NbTe4 (P4/mcc): setting the mean nearest-neighbour distance with the strain along [001] under uniaxial stress

The question here is at which strain along [001] under uniaxial stress the mean nearest-neighbour distance of NbTe4 (P4/mcc) reaches 2.904 Å, within 0.001 Å. We answer it with r2SCAN calculations in VASP. The available settings are limited to 0, +0.75, +1.5 and +2.25 %.

We start at 0 % and get 2.900 Å.

Our current value is too low, and stretching a crystal usually moves its atoms apart. The search therefore moves to +1.5 %, which gives 2.907 Å.

The last two runs, joined by a straight line, put the target at roughly +0.86 %. At +0.75 %, the closest setting to that, the result is 2.904 Å.

The result falls within the tolerance, so the search is finished after three runs.